A scan over the biaxial strain in the (001) plane to reach a wanted density for BP (zinc blende)

Using tblite with GFN1-xTB, we search for the biaxial strain in the (001) plane at which BP (zinc blende) has a density of 2.87 g/cm³, to within 0.01 g/cm³. Runs can be done at 0, +0.75, +1.5 and +2.25 %, but not at any setting in between or beyond.

The first run, at 0 %, gives 2.90 g/cm³. The current result is too high. Given that stretching a crystal usually lowers its density, the setting +0.75 % is the sensible next step, and it yields 2.87 g/cm³. That falls close enough to 2.87 g/cm³, and the search is done.